Question: at which pressure does the change in volume per atom of InCu (R-3m) reach −14.98 %, within 0.50 %? Calculations with r2SCAN in VASP answer it. Only the settings 5, 10, 15 and 20 GPa are available for runs.

Starting at 5 GPa, the result is −5.28 %. An extreme setting was tried first, and its value is too high. The search therefore moves to the remaining side, starting with 15 GPa, which yields −12.59 %.

A straight line through the last two runs reaches the target at about 18.3 GPa. The nearest available setting is 20 GPa, which gives −15.29 %. This lies within the tolerance of the target, so no further run is needed. Total: three runs.